## Locating the biaxial strain in the (001) plane at which Ti2Al2RhRu3 (P4/mmm) reaches a target density

We search for the biaxial strain in the (001) plane at which the density of Ti2Al2RhRu3 (P4/mmm) reaches 8.04 g/cm³ within 0.02 g/cm³, using r2SCAN calculations in VASP. The available settings are limited to -2, -1, 0, +1 and +2 %.

Our starting point is 0 %, with a result of 8.27 g/cm³.

So far the result is too high. From physics, stretching a crystal usually lowers its density. This points to +2 %, and the run gives 8.04 g/cm³. This satisfies the tolerance, and the search concludes.